At which biaxial strain in the (001) plane does the volume per atom of RuWO4 (Cmmm) reach 10.944 Å³, within 0.020 Å³? Calculations with PBE in GPAW answer this. No setting other than -2.4, -1.2, 0, +1.2 and +2.4 % can be run.

First result: 11.047 Å³, at 0 %.

So far the result is too high, and stretching a crystal usually gives it more volume. The search therefore moves to -1.2 %, with 10.946 Å³.

That matches 10.944 Å³ within tolerance, so the search stops here, after two runs.